At which biaxial strain in the (11-20) plane does the volume per atom of GaAlP2 (P3m1) reach 22.70 Å³, within 0.07 Å³? This section answers the question with GFN1-xTB calculations in tblite. Calculations are available at -2.4, -1.2, 0, +1.2 and +2.4 % and at no other settings.

The search begins with a run at −2.4 %, which gives 21.24 Å³. To correct a value that is too low, we use the fact that stretching a crystal usually gives it more volume. This leads to 0 %, and the run gives 21.92 Å³.

A straight line through the last two runs reaches the target at about +2.8 %. The nearest available setting is +2.4 %, which gives 22.67 Å³. That is close enough to 22.70 Å³, and no further runs are needed.